Matching a set work function within films that contain copper

One candidate at a time, calculations with PBEsol in VASP 6.6.1 determine the work function until one of 13 films that contain copper gives 5.481 eV within 0.050 eV. The table below lists the mean nearest-neighbour distance for each candidate, taken from earlier calculations.

```json
[
  {"candidate": "CuO(101)", "crystal structure": "P4_2/mmc", "film": "10.1 Å", "mean nearest-neighbour distance (Å)": 1.87},
  {"candidate": "ZnCuTe2(11-20)", "crystal structure": "P3m1", "film": "8.3 Å", "mean nearest-neighbour distance (Å)": 2.51},
  {"candidate": "Cu2Pd(110)", "crystal structure": "–", "film": "8 Å, Pd at the surface", "mean nearest-neighbour distance (Å)": 2.52},
  {"candidate": "Ti4CuAg(110)", "crystal structure": "P4/mmm", "film": "6.2 Å", "mean nearest-neighbour distance (Å)": 2.66},
  {"candidate": "AlCo2Cu2(110)", "crystal structure": "Imm2", "film": "8.3 Å", "mean nearest-neighbour distance (Å)": 2.41},
  {"candidate": "AlInCu2(110)", "crystal structure": "–", "film": "8 Å, In at the surface", "mean nearest-neighbour distance (Å)": 2.56},
  {"candidate": "Co2Cu2Ag(001)", "crystal structure": "C2/m", "film": "4.3 Å", "mean nearest-neighbour distance (Å)": 2.43},
  {"candidate": "Hf2NiCu(010)", "crystal structure": "Amm2", "film": "9.7 Å", "mean nearest-neighbour distance (Å)": 2.56},
  {"candidate": "Cu2Au(110)", "crystal structure": "–", "film": "8 Å, Au at the surface", "mean nearest-neighbour distance (Å)": 2.52},
  {"candidate": "AlCu(11-20)", "crystal structure": "WC type", "film": "6.9 Å", "mean nearest-neighbour distance (Å)": 2.47},
  {"candidate": "Mg3Al4Ga2Cu3(001)", "crystal structure": "–", "film": "11 Å, Ga at the surface", "mean nearest-neighbour distance (Å)": 2.53},
  {"candidate": "NiCu4Au2(001)", "crystal structure": "–", "film": "8 Å, Au at the surface", "mean nearest-neighbour distance (Å)": 2.50},
  {"candidate": "CuIr(11-20)", "crystal structure": "R-3m", "film": "4.0 Å", "mean nearest-neighbour distance (Å)": 2.50}
]
```

The search relies on a trend from earlier results for films that contain copper: where the mean nearest-neighbour distance is larger, the work function is mostly smaller.

The first candidate is ZnCuTe2(11-20). Its work function is 5.240 eV.

That is too low, so the next candidate has a smaller mean nearest-neighbour distance: Co2Cu2Ag(001), with a mean nearest-neighbour distance of 2.43 Å. It gives 4.234 eV.

With Co2Cu2Ag(001), the result drifts away from the target, so the rule based on the mean nearest-neighbour distance does not hold here. Since the value lies below the target, the search picks CuO(101), whose mean nearest-neighbour distance of 1.87 Å is smaller. It gives 5.475 eV.

With this match, the search concludes after three runs.